**Screening crystals of space group Fddd by density**

Using MACE 0.3.16 with MACE-MPA-0, the density is calculated for one candidate at a time, to find which of 11 crystals of space group Fddd has a value of 8.045 g/cm³, within 0.200 g/cm³.

The table below lists the known mean atomic mass for each of the candidates.

\begin{tabular}{lr}
\hline
candidate & mean atomic mass (u) \\
\hline
NbSn2 & 110.1 \\
In2Co & 96.2 \\
NbGe2 & 79.4 \\
TiGe2 & 64.4 \\
VSn2 & 96.1 \\
NbSi2 & 49.7 \\
InHO & 43.9 \\
In2Ru & 110.2 \\
Al2Ru & 51.7 \\
Na2SO4 & 20.3 \\
NbAl2 & 49.0 \\
\hline
\end{tabular}

Among crystals of space group Fddd, a higher mean atomic mass has mostly been found together with a higher density in earlier results, so this helped decide which candidate to try next. The first candidate is InHO, and its density comes out as 5.854 g/cm³. The result lies below the target, so NbGe2 is tried next, as its mean atomic mass is higher (79.4 u). It gives 8.039 g/cm³. With this value inside the tolerance, this crystal is the one that was looked for.